Among 12 crystals that contain scandium, the aim was a longitudinal speed of sound of 7.192 km/s to within 0.200 km/s. Each candidate was calculated in turn with PET-OMAD-S in UPET 0.3.1. For guidance, the mean atomic mass was already available for every candidate, as listed.

```
candidate      structure  mean atomic mass (u)
YSc2In2N5           R-3m                 47.85
Y3Sc2InAs6          P3m1                 76.75
Sc2Al3Ga            R-3m                 40.10
ScBe5             P6/mmm                 15.00
Sc2AlNi3           P-3m1                 48.83
Sc4InN5             C2/m                 36.47
Sc2AlN3             C2/m                 26.49
Sc3GaIn4N8          P3m1                 48.50
Sc4BiSb3           Pm-3m                 94.26
Sc3AlGaN5           Cmcm                 30.16
Sc2ZnGa           P4/mmm                 56.25
Y2ScAlGaIn3N8         Cm                 48.50
```

For crystals that contain scandium, a higher mean atomic mass had mostly come with a lower longitudinal speed of sound in earlier results, so the search followed that trend. We started with Sc2AlN3, which gave 10.061 km/s. To bring the value down, we picked Sc2ZnGa, with a higher mean atomic mass of 56.25 u, and obtained 5.196 km/s. A straight line through the last two results put the target at a mean atomic mass of about 44.04 u. Of those left, YSc2In2N5 came nearest, at 47.85 u, and gave 7.108 km/s. YSc2In2N5 met the target with 7.108 km/s, after three runs.